### The share of La replaced by Y at which LaN (rock salt) reaches a target volume per atom

The question here is which share of La replaced by Y sets the volume per atom of LaN (rock salt) to 14.8 Å³, within 0.2 Å³, and we answer it with r2SCAN calculations in VASP. The available settings are 0, 25, 50, 75 and 100 %, and no others.

At 75 %, the first run yields 15.7 Å³. The result exceeds the target, but one run alone does not indicate the direction. A second run at 100 % gives 14.7 Å³. The value falls within the tolerance, and the search concludes here. An interpolation between the runs places exactly 14.8 Å³ at about 97.5 %.